Which of 13 point defects in crystals that contain selenium has a change in volume per atom of −1.18 %, within 0.10 %? To find out, we calculate the change in volume per atom of one candidate after another with PBE+D3(BJ) in VASP 6.6.1.

Previous calculations have established the distance to the site's neighbours of each candidate. These values are collected here.

| candidate | crystal structure | defect | mean distance to neighbours (Å) |
|---|---|---|---|
| Hf4TeSe6S | Pm | Br-doped, cell of 24 atoms | 2.7844 |
| TaSbSe2S2 | P-6m2 | 25% I | 3.2382 |
| W3MoSe3S5 | Cm | 10% P | 2.4209 |
| HfSe2 | CdI2 type | 5.56% Br, −0.75% biaxial strain in the (0001) plane | 2.7890 |
| HfSn4Se3S7 | Cm | Te-doped, cell of 30 atoms | 2.8810 |
| Mo2TeSe3 | P3m1 | Br-doped, −3% biaxial strain in the (0001) plane, cell of 24 atoms | 2.6000 |
| BiSeI | Pnma | 12.5% As | 2.8171 |
| In2Sb2Te5Se | Cm | 20% Bi | 3.1043 |
| InSe | P6_3/mmc | P-doped, cell of 32 atoms | 2.5184 |
| TaMoSe2S2 | P-6m2 | Cl-doped, −3% biaxial strain in the (0001) plane, cell of 24 atoms | 2.4817 |
| PtSe2 | CdI2 type | P-doped, cell of 27 atoms | 2.4153 |
| Sb2Te2Se | R-3m | I-doped, cell of 35 atoms | 3.1808 |
| BiSb3Te3Se3 | R3m | Cl-doped, cell of 30 atoms | 3.0879 |

Among point defects in crystals that contain selenium, a larger distance to the site's neighbours has mostly gone together with a larger change in volume per atom in earlier results. The search uses this as a guide.

1. For Cl-doped BiSb3Te3Se3, the first crystal calculated, the result is 0.72 %.
2. The result lies above the target. We therefore move to a smaller distance to the site's neighbours and calculate Br-doped Hf4TeSe6S (2.7844 Å), which yields 0.09 %.
3. Since the value is too high, the next candidate is Br-doped Mo2TeSe3, with a smaller distance to the site's neighbours of 2.6000 Å. Its result is 0.17 %.
4. The result for Br-doped Mo2TeSe3 moved away from the target, against the rule of thumb. The distance to the site's neighbours is evidently not all that counts, and the search continues. To bring the value down, we go to a smaller distance to the site's neighbours. The candidate P-doped PtSe2, at 2.4153 Å, gives −1.15 %.

Since this is within the tolerance of the target, no further crystals need to be examined.